## In-plane stress of Zn2GaIn3O8 (R-3m) as a function of biaxial strain in the (0001) plane

We look for the biaxial strain in the (0001) plane at which Zn2GaIn3O8 (R-3m) has an in-plane stress of 6.7 GPa. A deviation of up to 0.7 GPa is accepted. Each run is an r2SCAN calculation with VASP. Only the settings -2.4, -1.2, +1.2 and +2.4 % are available for runs.

The first run, at +1.2 %, gives 3.4 GPa. The search stands at a value that is too low. It is known that more stretching needs more tensile stress. Following that, the next setting is +2.4 %. It gives 6.5 GPa. That is close enough to 6.7 GPa. We stop after two runs.